Calculations with PBE in VASP 6.6.1 are used to find the thickness of a film with (110) faces at which BaSrO2 (P4/mmm) has an electron affinity of 1.12 eV, to within 0.01 eV. Calculations are available for 5.4, 8.2, 10.9 and 13.6 Å only.

A first run at 8.2 Å gives 1.20 eV. Too high a value is obtained, so a second run is made at 5.4 Å to establish the direction. The result is 1.22 eV. Since the last step was in the wrong direction, the next run is made at 10.9 Å, on the other side. This yields 1.12 eV. The target of 1.12 eV is met within the tolerance, and the search is stopped.